This report follows a search among 9 crystals that contain gold. The target is a Fermi velocity of 10.7 ×10⁵ m/s within 0.3 ×10⁵ m/s, and we calculate each candidate with LDA in GPAW. We relax the crystal structures with PBE before these calculations. The table below lists the mean atomic mass of each candidate, which is already known.

```
candidate     structure  mean atomic mass (u)
GaAgAu2           P-6m2                142.88
AgAu2Sb           P-6m2                155.89
In2Au      antifluorite                142.20
InAu             P4/mmm                155.89
Ni2AuSn         Heusler                108.27
AuPd             P4/nmm                151.69
NiAuSb2           P-3m1                124.80
InAuSeS             R3m                105.71
CoAuC2             Amm2                 69.98
```

Among crystals that contain gold, a higher mean atomic mass mostly goes with a higher Fermi velocity, according to earlier results. The search uses this to pick candidates.

For NiAuSb2, the first candidate, we get 6.7 ×10⁵ m/s. To bring the value up, we take AgAu2Sb, a crystal with a higher mean atomic mass of 155.89 u. The result is 10.9 ×10⁵ m/s. This crystal meets the criterion, and the search closes.